The aim is to find, among 10 crystals that contain silicon, a crystal with a band gap of 5.8 eV, to within 0.1 eV. Each candidate is calculated in turn with RPBE in SIESTA 5.4.2. Structures had been relaxed with PBEsol prior to these runs.

For guidance, here is the mean atomic mass of each candidate, known beforehand.

| candidate | structure | mean atomic mass (u) |
|---|---|---|
| ZrHf2WSi4 | Pmm2 | 93.05 |
| Si3SnO8 | P3 | 27.58 |
| Si4PbC5 | P3m1 | 37.96 |
| ZrHf2TiSi4 | Pmm2 | 76.05 |
| HfNi2Si2 | I4/mmm | 70.41 |
| Si3Sn | R3m | 50.74 |
| Al2SiO5 | C2/c | 20.26 |
| TiPtSi2 | Pmn2_1 | 74.78 |
| MgZn3Si2Sn2O12 | R3 | 35.30 |
| PdPtSi2 | Pmc2_1 | 89.42 |

For crystals that contain silicon, earlier results show mean atomic mass and band gap mostly moving in opposite directions: a higher mean atomic mass usually means a smaller band gap. I pick candidates accordingly.

1. Starting with PdPtSi2, I obtain 0.0 eV.
2. Since the value falls short, I move to a lower mean atomic mass and choose Al2SiO5 (20.26 u). The result is 5.8 eV.

That puts it within the tolerance of the target, so this is the crystal sought, found after two runs.